Using PBEsol in VASP, the density is calculated candidate by candidate until one of the 9 crystals that contain thallium comes within 0.30 g/cm³ of 8.87 g/cm³. Below, each candidate is shown with its mean atomic mass, which is available in advance.

```
candidate             mean atomic mass (u)
Tl5AuBi6 (I4/mmm)                      206
RbGa2TlTe2Se2 (F222)                   105
HfAlTlBi2 (P-4m2)                      166
TlGeN2 (P6_3/mmc)                       76
ScTlAg2S4 (I-4)                         74
TlW2BiO6 (Pmm2)                         88
LaTl3 (Cu3Au type)                     188
Na8Tl2Br2Cl7F (Pm)                      51
LiTlCuAu (F-43m)                       118
```

The choice of candidates follows a pattern seen in earlier results for crystals that contain thallium: a higher mean atomic mass mostly comes with a higher density. A first calculation for LaTl3 yields a density of 11.34 g/cm³. Since the value is above the target, a candidate with a lower mean atomic mass is chosen: HfAlTlBi2, at 166 u. Its result is 8.87 g/cm³. That makes it the crystal sought, and the search stops after two runs.